### A search among single layers for a chosen electron affinity

I searched 14 single layers for an electron affinity of 1.50 eV, allowing 0.10 eV. The calculations were made with PBE0@PBE in GPAW 26.7.0, one candidate after another. The crystal structures had been relaxed beforehand with PBEsol.

Earlier calculations provide the band gap for all of the candidates, which I list here.

```
candidate  band gap (eV)
Sr3SO6             4.812
GeSn2S3            2.665
PbP                1.587
CaHBr              6.231
SnSe2              2.077
Sb2Se3             1.858
SnS2               3.109
MgCl2              8.245
BiSbTeSe2          1.950
NbSeSI2            2.920
NaInI4             3.119
HfSe2              1.899
Pb4TeSe3           1.995
NbSeSBr2           3.056
```

The search was guided by a trend seen in earlier results for single layers, namely that a larger band gap mostly comes with a smaller electron affinity. The first candidate was HfSe2, for which the electron affinity came out as 4.31 eV. The result being too high, the next candidate was CaHBr, which has a larger band gap (6.231 eV). It gave 1.51 eV. This crystal is therefore the one sought, found after two runs.